Using PBE in VASP, we searched for the pressure at which Li2AgP (P6_3/mmc) has a density of 4.147 g/cm³, within 0.020 g/cm³. Only 0, 1.5, 3 and 4.5 GPa are available as settings for the runs.

We started at 0 GPa. This gives 4.036 g/cm³. It is known that pressure raises the density. The result so far was too low, so the next setting was 1.5 GPa. This gave 4.150 g/cm³. The target was 4.147 g/cm³, and this result is within the tolerance. The search ended after two runs.